# Determination of the biaxial strain in the (001) plane required for a target in-plane stress in TaNbAsP (Imm2)

The aim was to identify the biaxial strain in the (001) plane at which TaNbAsP (Imm2) has an in-plane stress of 3.31 GPa, within 0.60 GPa. To this end, PET-MAD-S 1.6 calculations were carried out with UPET. The available settings are restricted to -2, -1, +1 and +2 %.

The first calculation, performed at -1 %, yielded -3.27 GPa. The value obtained so far was too low. Since more stretching needs more tensile stress, the search moved to +2 %, which gave 6.06 GPa.

From a straight line through the two most recent points, the target is expected at about +1.1 %. The run at +1 %, the nearest available setting, yielded 3.03 GPa. The target of 3.31 GPa is thus met within the tolerance, and the search was concluded after three runs.

All runs described above are listed in the following table in the order in which they were performed.

| strain (%) | in-plane stress (GPa) |
|---|---|
| -1 | -3.27 |
| 2 | 6.06 |
| 1 | 3.03 |